The mean nearest-neighbour distance of AlAs (zinc blende) depends on the thickness of a film with (110) faces. We seek the setting that gives 2.4493 Å, within 0.0010 Å, using calculations with PBEsol in GPAW 26.7.0. Runs may be carried out at 4, 8, 12.1 and 16.1 Å, and at no other settings.

The calculation at 12.1 Å, our starting point, gives 2.4453 Å. This is too low. With a single run the direction is not yet known, so a second run is made at 8 Å. It gives 2.4396 Å. The result moved away from the target. A run on the opposite side, at 16.1 Å, yields 2.4490 Å. The result is within the tolerance, so the target of 2.4493 Å is met and no further runs are needed.